The aim is to find, among 15 crystals that contain indium, a crystal with a band gap of 1.56 eV, accepted within 0.10 eV. Each candidate is calculated separately with HSE06@PBE, using GPAW. The calculations start from structures that were relaxed earlier with PBEsol. Each candidate's mean atomic mass is already known. The table below lists these values.

```
candidate      structure  mean atomic mass (u)
In5Cl9              R-3c                 63.80
GaInP2N4O2            P1                 33.45
YAl2InN4            P2/m                 39.21
In6AsP5             C222                 76.56
Al2In2SbAsP2          Pm                 67.78
Y3Al3In2N8            Cm                 43.09
AlGaInN3            C2/m                 42.26
Al4Ga3InN8            Pm                 34.00
InTlTe2           I4/mcm                143.60
Al2InAs3            P3m1                 65.59
AlInAsP       I2_12_12_1                 61.92
K2InAgCl6          Fm-3m                 51.36
InAsO4            I4_1/a                 42.29
Al3In2BN6             Cm                 33.79
Na5InSe4          P2_1/m                 54.57
```

In earlier results for crystals that contain indium, the band gap mostly falls as the mean atomic mass rises, so that a higher mean atomic mass goes with a smaller band gap. The candidates are chosen accordingly. The first calculation is for Y3Al3In2N8. Its band gap comes out as 2.38 eV. To bring the value down, the next candidate should have a higher mean atomic mass. The choice is In5Cl9, at 63.80 u, which gives 3.63 eV. The result for In5Cl9 moved away from the target, against the rule of thumb, so the mean atomic mass is not all that decides the outcome. The search continues. Since the value is too high, a candidate with a higher mean atomic mass is chosen next. This is InTlTe2, whose mean atomic mass is 143.60 u, and its result is 0.59 eV. The result is below the target. The search therefore moves to a crystal with a lower mean atomic mass, In6AsP5 (76.56 u), which gives 1.16 eV. To bring the value up, the next candidate should have a lower mean atomic mass. The choice is Al2InAs3, at 65.59 u, which gives 1.58 eV. The search is complete after five runs, because this crystal matches the target within the tolerance.